Search for Cs4NbBiBr12 (R-3m): at what share of Br replaced by Cl is the band gap equal to 0.50 eV, within 0.01 eV? Each run is a PBE calculation in the unnamed code. Runs are available only at 0, 25, 66.7, 75 and 100 %.

Starting at 100 % gives 0.62 eV. Since the first value was too high and came from an end setting, the search can only move one way. It moves to 75 %, which gives 0.56 eV. A straight line through the two latest runs meets the target at about 50.0 %. At 66.7 %, the nearest setting, the run gives 0.53 eV. Still short of the target, in the right direction. The next run is at 25 %, giving 0.50 eV. That is close enough to 0.50 eV. Search done after four runs.

Each run from the text above is listed here in the order it was done.

```
share replaced (%)  band gap (eV)
100                          0.62
75                           0.56
66.7                         0.53
25                           0.50
```